**Screening films that contain zirconium for a wanted value of density of states near the Fermi level**

Question: which of these 10 films that contain zirconium reaches a density of states near the Fermi level of 0.53 states/eV per atom, within 0.06 states/eV per atom? I answer it by calculating candidates one by one with PBEsol in Quantum ESPRESSO. Earlier calculations give the mean nearest-neighbour distance of each candidate, as listed below.

\begin{tabular}{lrrr}
\hline
candidate & crystal structure & film & mean nearest-neighbour distance (Å) \\
\hline
ScZr2(111) & – & 8 Å, Zr at the surface & 3.098 \\
ZrGe(001) & rock salt & 21.6 Å & 2.680 \\
Zr6BCN2(0001) & – & 10 Å, B at the surface & 2.226 \\
Zr4CN3(010) & C2/m & 4.9 Å & 2.214 \\
Zr2HfAl3Ni3(010) & Amm2 & 5.9 Å & 2.513 \\
ZrAl3(100) & I4/mmm & 8.0 Å & 2.811 \\
Zr2Ti2CN3(11-20) & R3m & 6.3 Å & 2.032 \\
ZrN(001) & rock salt & 6.8 Å & 2.212 \\
Zr3Hf(0001) & P6\_3/mmc & 5.1 Å & 2.913 \\
Zr2Ag(001) & I4/mmm & 6.1 Å & 2.937 \\
\hline
\end{tabular}

In earlier results for films that contain zirconium, the density of states near the Fermi level is mostly higher when the mean nearest-neighbour distance is larger. This tells me which candidate to try.

I begin with ScZr2(111) and get a density of states near the Fermi level of 2.28 states/eV per atom.

Too high. I move to a smaller mean nearest-neighbour distance and choose ZrN(001) (2.212 Å), which gives 0.31 states/eV per atom.

Linear estimate: a mean nearest-neighbour distance of about 2.311 Å. Among the remaining crystals Zr6BCN2(0001) is closest, with 2.226 Å, and I find 0.75 states/eV per atom.

The value is too high, so the next candidate is Zr4CN3(010), with a smaller mean nearest-neighbour distance of 2.214 Å. It yields 0.48 states/eV per atom.

This crystal is the answer, and I need no further candidates.